Our goal is a volume per atom of 27.524 Å³ for K2SrH2Br2 (P4/mmm), within 0.400 Å³, and the setting we can change is the pressure. We find it by running PET-OMat-S+D3(BJ) calculations in UPET. Before we look for an answer, keep in mind that calculations can only be run at a fixed set of settings, namely 0, 2, 4 and 8 GPa.

Our first calculation is at 0 GPa, and the result is 31.244 Å³. Let us use what we know from physics. The current value is too high, and pressure lowers the volume per atom. That points us toward 4 GPa, and the calculation gives 25.718 Å³. The last two runs define a straight line, and that line reaches the target near 2.7 GPa. The closest setting on offer is 2 GPa. It gives 27.656 Å³. We have reached 27.524 Å³ within the tolerance, and the search ends here.